## Finding a specified Debye temperature among crystals of space group Cmmm

Which of 12 crystals of space group Cmmm has a Debye temperature of 739 K, within 20 K? We answer this by calculating one candidate at a time with PBEsol in GPAW 26.7.0. The following table gives, for each candidate, the volume per atom as found in earlier calculations.

\begin{tabular}{lr}
\hline
candidate & volume per atom (Å³) \\
\hline
Al3Pd5 & 14.18 \\
ZrGeO4 & 11.11 \\
TiMo3 & 15.35 \\
TiTaAl6 & 15.63 \\
Al3In & 18.65 \\
MgCdF4 & 13.08 \\
LuYOs4Si4 & 16.24 \\
TiGeO4 & 9.97 \\
SnPb3Se4 & 27.74 \\
KAl2TlH8 & 11.23 \\
Zr3VC4 & 11.69 \\
HfGeO4 & 11.05 \\
\hline
\end{tabular}

For crystals of space group Cmmm, earlier results indicate that the Debye temperature is mostly lower when the volume per atom is larger. The next candidate is chosen with this in mind.

1. We start with ZrGeO4 and obtain a Debye temperature of 654 K.
2. Too low. The next candidate should have a smaller volume per atom, so we take TiGeO4, whose volume per atom is 9.97 Å³. Result: 752 K.

This value matches the target of 739 K, so the crystal is the one sought, and we stop here.